## Finding a target maximum zone-centre phonon frequency without LO shift within crystals that contain titanium

The search covers 14 crystals that contain titanium. Goal: a maximum zone-centre phonon frequency without LO shift of 817 cm⁻¹, within 30 cm⁻¹. Each candidate is run separately with PBEsol in VASP 6.6.1. Candidates with their known mean atomic mass:

| candidate | structure | mean atomic mass (u) |
|---|---|---|
| ZrHfTi2N4 | Pmm2 | 52.68 |
| TiVGe2 | Pmm2 | 61.02 |
| Mg2TiSiO6 | Cm | 22.06 |
| TiCoBi | half-Heusler | 105.26 |
| Sr3ZrTi2O9 | P-3m1 | 39.59 |
| TiO2 | P4_12_12 | 26.62 |
| Ti3Sb | Pm-3n | 66.34 |
| Ti6ZnSn | P-6m2 | 58.91 |
| TiRu2 | Cmmm | 83.34 |
| HfTiGe | P4/nmm | 99.66 |
| TiAl2Ru3 | P-3m1 | 67.51 |
| Ti2SnPbO6 | Fm-3m | 51.76 |
| TiAl2Ru | Heusler | 50.73 |
| TiBi | NiAs type | 128.42 |

For crystals that contain titanium, a higher mean atomic mass has mostly come with a lower maximum zone-centre phonon frequency without LO shift in earlier results, and the choice uses this. A first run on Ti6ZnSn returns a maximum zone-centre phonon frequency without LO shift of 281 cm⁻¹. Too low. A crystal with a lower mean atomic mass comes next: Mg2TiSiO6, at 22.06 u. It gives 983 cm⁻¹. The last two points suggest, on a straight line, a mean atomic mass of about 30.77 u. With 26.62 u, TiO2 is the closest remaining choice, giving 998 cm⁻¹. Mean atomic mass pointed one way, but the result for TiO2 went the other. The rule of thumb has limits. To bring the value down, the next candidate has a higher mean atomic mass: Sr3ZrTi2O9 (39.59 u). It returns 845 cm⁻¹. The search ends with Sr3ZrTi2O9, at 845 cm⁻¹, after four runs.